The strain normal to the plane of AlGaSbAs (R3m) and the biaxial strain in the (10-10) plane that delivers it

Calculations with PBEsol, run in VASP 6.6.1, are used to find the biaxial strain in the (10-10) plane that brings the strain normal to the plane of AlGaSbAs (R3m) to -0.7 %, allowing 0.1 % either way. Only certain settings are open to the calculations here, namely -2, -1, +1 and +2 %.

The first run, at -2 %, gives 1.3 %. So far the value is too high. Since a crystal that is stretched in a plane usually gets thinner across it, the next setting to try is -1 %, which gives 0.7 %. If the last two results are joined by a straight line, the target lies at about +1.3 %. The nearest setting available, +1 %, gives -0.6 %. That is within the tolerance, so the search stops here.